Which of 13 crystals that contain nitrogen has a minimum direct gap of 2.35 eV within 0.10 eV is determined by PBEsol calculations in VASP 6.6.1, one candidate at a time. Earlier calculations give the mean nearest-neighbour distance of each candidate, listed below.

| candidate | structure | mean nearest-neighbour distance (Å) |
|---|---|---|
| Si5GeN8 | R-3m | 1.82 |
| Al7GaN8 | Pm | 1.89 |
| Y2Sc5InN8 | P4/mmm | 2.28 |
| Sb3N5 | Cmcm | 2.06 |
| YAl7N8 | Cmmm | 2.01 |
| LaZrNO2 | Pmma | 2.14 |
| HfSiGe4N8 | R3m | 1.93 |
| Ge3Sn3N8 | C2 | 1.89 |
| CaGeN2 | I-42d | 2.00 |
| ScGa2In3N6 | C2/m | 2.19 |
| TiSi5N8 | Pm | 1.75 |
| Sc6AlInN8 | C2/m | 2.17 |
| Al5AsP3N | Imm2 | 2.26 |

Among crystals that contain nitrogen, a larger mean nearest-neighbour distance has mostly gone with a smaller minimum direct gap in earlier results. The search uses this as a guide. First, Ge3Sn3N8 is calculated: 0.67 eV. Since the value falls short of the target, TiSi5N8 follows, with a smaller mean nearest-neighbour distance (1.75 Å) and a result of 2.29 eV. The result is within tolerance, and the search ends with this crystal after two runs.